**Screening crystals that contain indium for transverse speed of sound**

We seek, among 15 crystals that contain indium, a crystal whose transverse speed of sound is 1.63 km/s to within 0.08 km/s. Each candidate is calculated in turn using PBEsol in VASP 6.6.1. From earlier calculations, the candidates have the following mean nearest-neighbour distance:

| candidate | mean nearest-neighbour distance (Å) |
|---|---|
| AlIn3SbAs3 (P3m1) | 2.6202 |
| AlIn2BiAs2 (Cm) | 2.5778 |
| InCuAg2 (P3m1) | 2.7385 |
| Ga4InSb4P (I-4) | 2.5318 |
| GaIn2As3 (P3m1) | 2.5431 |
| AlIn2F9 (P-3m1) | 1.9170 |
| GaIn5As3P3 (P3m1) | 2.5409 |
| Y2AlInN4 (P3m1) | 2.0839 |
| AlGaInAs3 (Imm2) | 2.4913 |
| Sc3InO (Pm-3m) | 2.3807 |
| Li2InPb (Heusler) | 2.9675 |
| AlGa2In2P5 (R3m) | 2.3905 |
| Al3InN4 (Cm) | 1.9202 |
| InBr (Cmcm) | 2.9885 |
| AlGa2InSb4 (P-42m) | 2.6809 |

In earlier results for crystals that contain indium, crystals with a larger mean nearest-neighbour distance mostly have a lower transverse speed of sound. This rule, which applies to crystals that contain indium, directs the search.

A first calculation, for Sc3InO, yields a transverse speed of sound of 3.68 km/s. This result is too high. A crystal with a larger mean nearest-neighbour distance is tried next. That is InBr, with a mean nearest-neighbour distance of 2.9885 Å. It gives 1.36 km/s. Drawing a straight line through the last two points gives a target mean nearest-neighbour distance of about 2.9178 Å. The candidate closest to this is Li2InPb, with 2.9675 Å. It yields 1.57 km/s. At 1.57 km/s, Li2InPb fulfils the condition, and the search is complete after three runs.